### Matching a target longitudinal speed of sound within crystals that contain aluminium

The aim is to find which of 11 crystals that contain aluminium has a longitudinal speed of sound of 9.17 km/s within 0.10 km/s. Calculations with PET-MAD-S 1.6 in UPET treat the candidates one after the other.

The candidates and their known mean atomic mass are as follows.

```
candidate    structure  mean atomic mass (u)
Y5Al2N7           R-3m                 42.61
AlGa3Sb3P           Cm                 79.05
AlCuAgIr          P3m1                 97.65
Li2Al3Ag3         Pmmn                 52.30
Ti2AlCu         P2_1/m                 46.57
Al8Sb3As2P3       P3m1                 51.49
Al7AsP6             Cm                 32.12
Al3SbAs2         I-4m2                 58.76
AlRh         CsCl type                 64.95
AlGa3In2P6          Cm                 54.30
Al2GaN3           P3m1                 27.62
```

The choice of candidates follows a trend seen in earlier results for crystals that contain aluminium. In these, a higher mean atomic mass usually comes with a lower longitudinal speed of sound.

We start with AlRh and obtain a longitudinal speed of sound of 6.24 km/s. This is too low, so we turn to a crystal with a lower mean atomic mass: Al2GaN3, with a mean atomic mass of 27.62 u, gives 9.11 km/s. The value matches the target of 9.17 km/s within the tolerance, so this crystal ends the search after two runs.